### Screening crystals that contain oxygen for a target net spin moment per atom

The task is to find which of 10 crystals that contain oxygen has a net spin moment per atom of 0.931 μB, within 0.030 μB. The net spin moment per atom is calculated for one candidate at a time with WC in FLEUR MaX-R8.1. The crystal structures had been relaxed beforehand with r2SCAN.

The candidates and their density of states near the Fermi level, known from earlier calculations, are as follows.

```
candidate           DOS within 0.2 eV of the Fermi level (states/eV per atom)
ZrRuPb2O6 (P4/mmm)                                                       0.36
HfVO4 (R-3m)                                                             0.51
SrCaRu2O6 (I-42m)                                                        0.53
Sr2ZrRuO6 (P4/mmm)                                                       0.34
Fe2O3 (R-3c)                                                             1.26
Ba2CoMoO6 (Fm-3m)                                                        0.45
CaRu2PbO6 (I-42m)                                                        0.59
La2TiCoO6 (Fm-3m)                                                        0.24
NiBiO3 (Imma)                                                            0.40
NiO (CsCl type)                                                          1.35
```

The selection relies on a trend seen in earlier results for crystals that contain oxygen: a higher density of states near the Fermi level mostly accompanies a larger net spin moment per atom.

The first candidate is Ba2CoMoO6, with a calculated net spin moment per atom of 0.300 μB. This is below the target, so a crystal with a higher density of states near the Fermi level is taken next: NiO, with a density of states near the Fermi level of 1.35 states/eV per atom. It gives 0.913 μB. This meets the target within the tolerance, and the crystal sought is thus identified.